The target is a Debye temperature of 464 K, within 8 K. There are 11 crystals of space group I2_12_12_1 to choose from. Each is calculated in turn with PBEsol in GPAW 26.7.0.

For each candidate, the known mean atomic mass is shown in the table.

```
candidate  mean atomic mass (u)
LiInSeS                      58
BeGeAsP                      47
ZnSiAsP                      50
ZnSnAsP                      72
ZnGeAsP                      61
AlGaSbAs                     73
ZnSiSbAs                     73
MgSnAsP                      62
MgGeSbAs                     73
ZnSiBiSb                    106
CdSnAsP                      84
```

Earlier results for crystals of space group I2_12_12_1 show a trend. Those with a higher mean atomic mass mostly have a lower Debye temperature. We use this to guide the choice.

We start with ZnSiSbAs, which gives 311 K. Since the value is too low, we move to a lower mean atomic mass. The candidate is BeGeAsP (47 u), which gives 463 K. This crystal meets the target. The search took two runs.